Calculations with PBE in VASP are used to find the pressure at which the mean nearest-neighbour distance of K2MgCrF6 (I4/mmm) comes to 2.1291 Å, within 0.0030 Å. The available runs cover 0, 2.5, 5 and 10 GPa and nothing in between.

The first run, at 10 GPa, gives 2.0976 Å.

The value so far is too low. Since pressure usually brings the atoms closer together, the next setting to try is 5 GPa, which gives 2.1307 Å. This result falls inside the tolerance, and the search stops here.